## Finding the biaxial strain in the (0001) plane that gives TiTaN2 (P-6) a set in-plane stress

Using MACE-MPA-0 in MACE, we searched for the biaxial strain in the (0001) plane giving an in-plane stress of −3.82 GPa for TiTaN2 (P-6), to within 0.80 GPa. Only the settings -1.5, -0.75, +0.75 and +1.5 % were accessible to the calculations.

The search began at +0.75 %, with a result of 3.86 GPa. Because more stretching needs more tensile stress, and the value so far was too high, we moved to −0.75 %. It gave −4.23 GPa. That result lay close enough to the target of −3.82 GPa, so no further runs were made.